So here's the problem: for GaCuO2 (R-3m), what biaxial strain in the (0001) plane gives a basal-plane lattice thermal conductivity at 300 K of 13.98 W/(m K), to within 0.30 W/(m K)? We'll work it out with PET-OMAD-S calculations in UPET. The set of possible runs is limited to -1, 0, +1 and +2 %.

So first we try +2 %. That gives 9.05 W/(m K). So the opening run was at the edge of the range, and it gave too low a value. There is no room to go further out, which means every remaining candidate is on one side. We take +1 % next and get 10.55 W/(m K). If we draw a straight line through the last two runs, it reaches the target at about -1.3 %. The nearest setting we can use is -1 %, and that gives 14.06 W/(m K). So the result falls within the tolerance, and the search is finished after three runs.